Searching among crystals that contain sulfur for a given band gap

Which of 14 crystals that contain sulfur reaches a band gap of 0.853 eV, within 0.070 eV? To answer this, the band gap is calculated with revPBE+D3(BJ) in Quantum ESPRESSO, one candidate after another. Structural relaxation had been performed earlier with PBEsol, and the resulting crystal structures were used as they were. Already known for each candidate is the mean atomic mass, which the following table lists.

```json
[
  {"candidate": "Zn4SnS6", "structure": "Cc", "mean atomic mass (u)": 52.05},
  {"candidate": "HgPbSeS", "structure": "R3m", "mean atomic mass (u)": 129.71},
  {"candidate": "Zn3Cd2SeS4", "structure": "R3m", "mean atomic mass (u)": 62.82},
  {"candidate": "AuBiS2", "structure": "Amm2", "mean atomic mass (u)": 117.52},
  {"candidate": "Zn4SiS6", "structure": "Cc", "mean atomic mass (u)": 43.81},
  {"candidate": "Au3AsS3", "structure": "R3c", "mean atomic mass (u)": 108.86},
  {"candidate": "ZnPbSeS", "structure": "R3m", "mean atomic mass (u)": 95.90},
  {"candidate": "MgPbSeS", "structure": "R3m", "mean atomic mass (u)": 85.63},
  {"candidate": "Cd3HgTe3S", "structure": "Pm", "mean atomic mass (u)": 119.08},
  {"candidate": "Mg3Te2S", "structure": "P-3m1", "mean atomic mass (u)": 60.03},
  {"candidate": "Au6AsPS6", "structure": "R3", "mean atomic mass (u)": 105.72},
  {"candidate": "CuAgS", "structure": "Cmcm", "mean atomic mass (u)": 67.83},
  {"candidate": "Na2Li2SO", "structure": "R-3m", "mean atomic mass (u)": 17.99},
  {"candidate": "CdPbSeS", "structure": "R3m", "mean atomic mass (u)": 107.66}
]
```

Previous results for crystals that contain sulfur suggest an opposing trend: where the mean atomic mass is higher, the band gap is mostly smaller, and the search draws on this. For the first candidate, Zn4SiS6, the result is 1.867 eV. With the value too high, the next choice is MgPbSeS, which has a higher mean atomic mass of 85.63 u and gives 0.838 eV. This is accordingly the crystal that the search set out to find.